The goal was to find, among 9 films with (100) faces, a crystal with an ionisation energy of 5.9 eV, give or take 0.1 eV. Candidates were calculated one by one with PBE in GPAW 26.7.0. The calculations started from structures that had already been relaxed with r2SCAN.

The table below shows the band gap for every candidate, taken from earlier calculations.

| candidate | crystal structure | film | band gap (eV) |
|---|---|---|---|
| AlGa2N3(100) | Imm2 | 9.5 Å | 2.01 |
| KMgBi(100) | P4/nmm | 12.2 Å | 0.44 |
| AlGa2SbAs2(100) | I-4m2 | 8.2 Å | 0.78 |
| RbO(100) | Immm | 12.5 Å | 0.91 |
| AlInP2(100) | Pmn2_1 | 8.0 Å | 1.97 |
| InAlN2(100) | Pna2_1 | 8.6 Å | 1.02 |
| SnPb2Te2Se(100) | Imm2 | 8.9 Å | 0.54 |
| Tl2CdGeTe4(100) | I-42m | 12.5 Å | 0.82 |
| ZrHfO4(100) | Cmmm | 13.7 Å | 3.71 |

The choice of candidates drew on a pattern seen earlier in films with (100) faces: where the band gap was larger, the ionisation energy was mostly higher as well.

InAlN2(100) was calculated first. Its ionisation energy came to 5.2 eV. The value was too low, pointing to a larger band gap. The next candidate, AlInP2(100) with 1.97 eV, gave 5.6 eV. Too low, and the search moved to a larger band gap, choosing AlGa2N3(100) (2.01 eV), which gave 5.7 eV. With the result too low, the next pick was ZrHfO4(100), whose band gap was larger at 3.71 eV. It gave 7.4 eV. The search ended without a match. Judging by the results so far and the rule that had guided the search, the crystal we wanted should have had a band gap between 2.01 eV and 3.71 eV, yet none of the untried candidates fell in that range. The closest result, after four runs, was that of AlGa2N3(100), at 5.7 eV.